## Biaxial strain in the (0001) plane required for a given volume per atom of Ta4CoRuMo2 (R-3m)

The target is a volume per atom of 15.64 Å³ for Ta4CoRuMo2 (R-3m), to within 0.03 Å³. The setting varied is biaxial strain in the (0001) plane, and each run uses MACE-MPA-0 in MACE 0.3.16. Runs exist for -2, -1, 0, +1 and +2 % only.

The first run, at 0 %, gives 15.95 Å³. Given that stretching a crystal usually gives it more volume, and that the present result is too high, the search continues with −1 %. The value there is 15.79 Å³. The last two runs, joined by a straight line, point to roughly −1.9 %. −2 % is the closest setting available and yields 15.64 Å³. Here the result is close enough to 15.64 Å³ to fall within the tolerance, which ends the search.